**Finding the biaxial strain in the (110) plane at which Ba2ZrTiO6 (P4/mmm) reaches a target density**

For Ba2ZrTiO6 (P4/mmm), the aim is to find the biaxial strain in the (110) plane at which the density comes to 6.06 g/cm³, within 0.01 g/cm³, using PBE calculations in VASP. Only the settings -2.4, -1.6, -0.8 and 0 % were available for the runs.

With −1.6 % as the first setting, the result is 6.12 g/cm³. It is known that stretching a crystal usually lowers its density. With the present value too high, the next run therefore uses 0 %, which yields 5.99 g/cm³.

Linear estimation from the last two runs gives about −0.86 %. Of the available settings, −0.8 % lies nearest, and it yields 6.05 g/cm³. With this value inside the tolerance, the search is complete after three runs.